Which biaxial strain in the (0001) plane gives Zn2CdHgS4 (P3m1) an in-plane stress of -1.1 GPa? A result within 0.2 GPa counts as a hit. Runs are made with r2SCAN in GPAW 26.7.0. The runs are limited to -2, -1, +1 and +2 %.

The first setting tried is +1 %. It yields 1.0 GPa. So far the result is too high. Since more stretching needs more tensile stress, we move to -1 %. The result is -1.1 GPa. The value lies within the tolerance. We stop after two runs.